Using PBE in CP2K 2026.2, we will search for the biaxial strain in the (0001) plane at which the mean nearest-neighbour distance of Ge (P6_3/mmc) comes to 2.516 Å, allowing a deviation of 0.001 Å. For this question, the allowed settings are 0, +1.5, +3 and +4.5 %. A run at any other setting is not possible.

To begin, a run at 0 % yields 2.494 Å. So far the value is too low. Since stretching a crystal usually moves its atoms apart, the next setting should lie on the side this points to, so we try +3 %. It gives 2.512 Å. That moved toward the target but fell short. The next run is at +4.5 %, further along, and gives 2.517 Å. Since this lies within the tolerance, no further runs are needed. By interpolating between the runs, we estimate that exactly 2.516 Å is reached at about +4.20 %.